### Surface energy of films with (0001) faces and selection of a candidate

A crystal with a surface energy of 2.348 J/m², within a tolerance of 0.100 J/m², is sought among 16 films with (0001) faces. Calculations are performed one crystal at a time, with r2SCAN in VASP. The table below lists the mean nearest-neighbour distance of the candidates, as determined in earlier calculations.

```
candidate     crystal structure    film  mean nearest-neighbour distance (Å)
GaAs(0001)                 R-3m   6.7 Å                                2.371
ZnAg3(0001)            P6_3/mmc  11.6 Å                                2.834
Ti3N2(0001)                R-3c   9.5 Å                                2.006
MgSiO3(0001)                R-3   4.6 Å                                1.802
Sn3N4(0001)              P6_3/m   8.6 Å                                2.009
SnO2(0001)               P3_221   8.3 Å                                1.952
AgAu2(0001)           CdI2 type  14.1 Å                                2.893
B(0001)                    R-3m   4.2 Å                                1.704
Ge3N4(0001)              P6_3/m   4.6 Å                                1.783
In(0001)                    hcp  13.2 Å                                3.273
NbSi2(0001)              P6_222  10.9 Å                                2.576
In3Ag2(0001)              P-3m1  17.5 Å                                2.853
In2O3(0001)                R-3c   9.8 Å                                2.081
Ir3W(0001)             P6_3/mmc   8.8 Å                                2.635
Al(0001)               P6_3/mmc   7.1 Å                                2.808
NbMo3(0001)                R-3m   3.7 Å                                2.461
```

The choice of candidates is guided by earlier results for films with (0001) faces, in which a larger mean nearest-neighbour distance mostly goes with a lower surface energy. The search begins with In2O3(0001), giving 1.356 J/m². As the last result is too low, B(0001), with a smaller mean nearest-neighbour distance (1.704 Å), was calculated next and gave 3.656 J/m². A straight line through the last two results put the target at a mean nearest-neighbour distance of about 1.918 Å. Of the remaining candidates, SnO2(0001) came nearest (1.952 Å) and gave 0.625 J/m². A linear estimate from the last two points places the target near a mean nearest-neighbour distance of 1.811 Å. The closest remaining candidate is MgSiO3(0001), at 1.802 Å, which yielded 1.286 J/m². To bring the value up, the next pick had a smaller mean nearest-neighbour distance. It was Ge3N4(0001), whose mean nearest-neighbour distance was 1.783 Å, and the result was 2.367 J/m². The target of 2.348 J/m² is thereby met within the tolerance, and this crystal is identified as the one sought.